Question: at what share of Si replaced by Sb is the distance to the site's neighbours of NiPt3Si4 (Pm) equal to 2.719 Å, within 0.010 Å? Method: PBEsol calculations with VASP. The choice is limited to 0, 6.25, 12.5 and 25 %, the only settings at which runs can be made.

We start at 12.5 % and get 2.698 Å.

We are too low, and a single run says nothing about the direction. So we also run at 25 %, which gives 2.751 Å.

The target of 2.719 Å lies between the results for 12.5 % and 25 %, yet both miss the tolerance. We therefore report 12.5 %, the closer one, with 2.698 Å. Drawing a line between the two results, we would reach the target near 17.5 %.